Among 13 crystals of three elements, one with a heat capacity at 300 K of 16.4 J/(K·mol of atoms) is sought, within 0.3 J/(K·mol of atoms). The candidates are calculated one by one with PBEsol in VASP.

For reference, the table gives the volume per atom of all candidates. The numbers are from earlier calculations.

| candidate | structure | volume per atom (Å³) |
|---|---|---|
| Hf3AlB8 | P6/mmm | 9.4 |
| HfWSi | Pnma | 16.2 |
| ZrGaNi2 | Heusler | 13.7 |
| NiCu2Hg | P4/mmm | 13.2 |
| ScAl2N3 | I-4m2 | 11.7 |
| RbKF2 | P4/mmm | 20.5 |
| SnSiO4 | I4_1/amd | 10.7 |
| CaCd3F8 | Pm-3m | 13.2 |
| Al2AsP | R-3m | 17.0 |
| LuTiN2 | P4/mmm | 11.1 |
| YAgSb2 | P4/nmm | 23.5 |
| Mg3HgTe4 | P-43m | 33.7 |
| NaTlO2 | R-3m | 13.5 |

The choice of candidate relies on earlier results for crystals of three elements. In those results, the heat capacity at 300 K is mostly higher where the volume per atom is larger.

1. The first candidate is HfWSi. Its heat capacity at 300 K comes out as 22.8 J/(K·mol of atoms).
2. The result is above the target. The next candidate should have a smaller volume per atom. That is Hf3AlB8, at 9.4 Å³, which gives 16.2 J/(K·mol of atoms).

This matches the target of 16.4 J/(K·mol of atoms) within the tolerance. The search ends with this crystal.